At what pressure does the minimum direct gap of Sr2ZnWO6 (Fm-3m) reach 3.47 eV, within 0.01 eV? We answer this with r2SCAN+rVV10 calculations in VASP. The settings open to us are limited to 0, 2, 4 and 8 GPa.

At 0 GPa the result is 3.50 eV. Starting from an extreme setting gave a value above the target. That leaves only the settings on one side, and 4 GPa comes next, at 3.45 eV.

Linearly, the target should lie near 2.4 GPa. The closest setting available is 2 GPa, and it gives 3.48 eV. That meets the tolerance, and the search finishes after three runs.